The task is to find the pressure at which the volume per atom of Na2Pb2I3Cl3 (P-4m2) reaches 38.77 Å³, within 0.20 Å³. PBE calculations in VASP provide the answer. The available runs cover 0, 0.5, 1 and 2 GPa and no settings in between.

The first run, at 0 GPa, gives 42.71 Å³.
The current result is too high, and pressure lowers the volume per atom. The search therefore tries 1 GPa next and obtains 40.46 Å³.
A linear estimate from the last two results points to roughly 1.75 GPa, so the next run goes to 2 GPa, the closest available setting, and returns 38.70 Å³.
The result lies within the tolerance, which ends the search after three runs.